Matching a wanted maximum zone-centre phonon frequency without LO shift within crystals of space group P-43m

This search looks among 10 crystals of space group P-43m for one whose maximum zone-centre phonon frequency without LO shift is 628 cm⁻¹ within 10 cm⁻¹, calculating candidates one by one with SevenNet-0 in SevenNet 0.13.0. The candidates and their volumes per atom, known from earlier calculations, are listed below.

```
candidate   volume per atom (Å³)
Cu4SO                     15.617
CdNiAu3Se4                25.878
BeCu3O4                   10.285
GePb4C3                   22.549
Y4ZnP4O                   20.712
Al4AsP3                   21.456
Al4Sb3As                  28.356
TiSi3Ge4                  22.886
Zn4Cu4AsP3                15.633
Y4ZnN4O                   14.745
```

Since earlier results for crystals of space group P-43m show a larger volume per atom mostly accompanying a lower maximum zone-centre phonon frequency without LO shift, the search among them relied on this tendency.

We begin with GePb4C3, which gives 385 cm⁻¹. The value falls short of the target, so the next candidate has a smaller volume per atom. This is Y4ZnN4O, with 14.745 Å³, and it gives 609 cm⁻¹. Since the result lies below the target, we turn to a crystal with a smaller volume per atom, namely BeCu3O4 (10.285 Å³), which yields 631 cm⁻¹. Since this result lies within the tolerance, the crystal is the one sought, and no further candidates were needed.